**Finding the biaxial strain in the (010) plane that gives WMo (Cmme) the wanted maximum zone-centre phonon frequency without LO shift**

The question is at which biaxial strain in the (010) plane the maximum zone-centre phonon frequency without LO shift of WMo (Cmme) reaches 243.06 cm⁻¹, within 2.00 cm⁻¹. I answer it with MACE-MPA-0 calculations in MACE 0.3.16. Only the following settings can be run: -2, -1, 0, +1 and +2 %.

At -2 % the result is 255.19 cm⁻¹. The first run was at the end of the setting range, and its value was too high. With only one direction left, I moved to -1 %, which gave 243.91 cm⁻¹. That is within tolerance, so I stopped there.